**The biaxial strain in the (0001) plane at which MgS (P6_3mc) reaches a chosen in-plane stress**

The question was at which biaxial strain in the (0001) plane the in-plane stress of MgS (P6_3mc) comes to 1.971 GPa, within 0.200 GPa. I answered it by calculations with PBE+D3(BJ) in VASP 6.6.1. The calculations can only be carried out at -2, -1, +1 and +2 %, so the answer is limited to these settings.

The calculation at -2 %, the first of the series, gave -2.151 GPa.

It is known that more stretching needs more tensile stress. As the value was too low, the next run used +1 %, and the result was 1.014 GPa.

On a straight line through the two latest runs, the target falls at about +1.9 %. The run at +2 %, the closest available, gave 1.985 GPa.

With this result the target is met within the tolerance, after three runs.